We look for the strain along [0001] under uniaxial stress at which the mean nearest-neighbour distance of Rb4Au7Sn2 (R-3m) equals 2.967 Å, allowing a tolerance of 0.001 Å. The answer comes from calculations with PET-OMat-S in UPET 0.3.1. Keep in mind that runs exist only for -0.75, 0, +0.75 and +1.5 %, so the answer must be one of these settings.

Run one is made at +0.75 %. It gives 2.979 Å. Because stretching a crystal usually moves its atoms apart, a result that is too high tells us which side to search on. The next run uses -0.75 % and gives 2.967 Å. That result is close enough to the target of 2.967 Å, and no further runs are needed.